Task: among 11 crystals of space group P6/mmm, find one with a density of 1.5 g/cm³ to within 0.3 g/cm³. Candidates are calculated one after another with PBE in VASP.

Known mean atomic mass values for the candidates:

| candidate | mean atomic mass (u) |
|---|---|
| Ga3Ir2 | 119 |
| K2Ge | 50 |
| Si5C | 25 |
| Ni2Si | 48 |
| Au2TeS3 | 103 |
| Ca2H3 | 17 |
| NbMnN2 | 44 |
| Be2S | 17 |
| Pb2O | 143 |
| AgSn2SeI3 | 115 |
| GeSnSe3 | 86 |

Among crystals of space group P6/mmm, a higher mean atomic mass mostly goes with a higher density in earlier results. We use that to guide the choice.

We started with AgSn2SeI3. Its density comes out at 3.0 g/cm³.

Too high, so we chose GeSnSe3, with a lower mean atomic mass of 86 u. It gives 4.5 g/cm³.

That went the wrong way for GeSnSe3. Mean atomic mass clearly isn't the whole story, but the search goes on. Since the value exceeds the target, the next candidate is NbMnN2, whose mean atomic mass is lower at 44 u. Its result is 4.9 g/cm³.

The result for NbMnN2 goes against the guide, so there is more at play than mean atomic mass. We keep going. Since the value exceeds the target, the next candidate is Ca2H3, whose mean atomic mass is lower at 17 u. Its result is 1.5 g/cm³.

So this crystal is the one the search was after. Done after four runs.